**Estimated Vickers hardness across crystals of space group R3m: searching for a target value**

Out of 10 crystals of space group R3m, the goal is one with an estimated Vickers hardness of 4.8 GPa, within 0.2 GPa. Candidates are calculated one after another with PET-OMAD-S in UPET 0.3.1.

The volume per atom of every candidate is available from previous calculations, listed below.

| candidate | volume per atom (Å³) |
|---|---|
| GaIn3Sb4 | 33.1 |
| AlGa3SbP3 | 22.1 |
| B5As2PN2 | 10.0 |
| Ga5AsP2N2 | 16.8 |
| Ga2In3Sb4As | 30.9 |
| Si3Ge7 | 21.8 |
| AlGa3InAs5 | 23.9 |
| Al2Ga2InAs5 | 23.9 |
| GaIn3As3P | 26.2 |
| GaIn4As5 | 27.2 |

A rule of thumb from earlier work on crystals of space group R3m: where the volume per atom is larger, the estimated Vickers hardness is mostly lower. This guides the choice here.

Starting with GaIn3Sb4, the result is 3.2 GPa. That is too low, so the next candidate should have a smaller volume per atom: GaIn4As5, with 27.2 Å³. It gives 3.9 GPa. A straight line through the last two results puts the target at a volume per atom of about 19.6 Å³. Of the remaining candidates, Si3Ge7 comes nearest (21.8 Å³), and it gives 6.5 GPa. A linear estimate from the last two results suggests a volume per atom of about 25.3 Å³. Among those left, GaIn3As3P is closest with 26.2 Å³. Its result is 4.1 GPa. To bring the value up, the next candidate needs a smaller volume per atom. That is AlGa3InAs5, with 23.9 Å³, which gives 4.9 GPa. So this crystal is the one, found after five runs.